**Films with (001) faces: which one has the wanted work function**

This search covers 15 films with (001) faces. The goal is a work function of 5.09 eV, within 0.10 eV. Each candidate is calculated in turn with PBE in SIESTA 5.4.2. Previously calculated values of the mean nearest-neighbour distance are shown below. Each row is one candidate.

```
candidate       crystal structure                     film  mean nearest-neighbour distance (Å)
W2Mo(001)                  I4/mmm                   14.2 Å                                2.702
SnSiO4(001)               P-42_1m                   11.9 Å                                1.877
InSn4(001)                      –   8 Å, In at the surface                                3.096
In3Ru(001)               P4_2/mnm                    7.2 Å                                2.733
PdF2(001)                  rutile                    6.9 Å                                2.039
CoNi2CuPt(001)                  –  12 Å, Pt at the surface                                2.455
Na(001)                     Pm-3n                    4.1 Å                                3.294
Mo(001)                       bcc                    9.5 Å                                2.650
Al(001)                       fcc                   16.1 Å                                2.853
Ni2Pt4Mo3(001)                  –  12 Å, Ni at the surface                                2.634
Al2Ni(001)                      –  12 Å, Al at the surface                                2.567
Hf2Cu(001)                 I4/mmm                   16.8 Å                                2.828
VPt2(001)                    Immm                   16.9 Å                                2.699
Sr2AuC(001)                  Cmcm                    7.5 Å                                2.749
LiO2(001)                    Pnnm                    6.6 Å                                1.576
```

The choice of candidate relies on earlier results for films with (001) faces. In those results, the work function is mostly smaller where the mean nearest-neighbour distance is larger. The search starts with PdF2(001). The result is 5.53 eV. The result is above the target. The next candidate should have a larger mean nearest-neighbour distance. That is CoNi2CuPt(001), at 2.455 Å, which gives 5.11 eV. This crystal reaches 5.09 eV within the tolerance. The search stops here.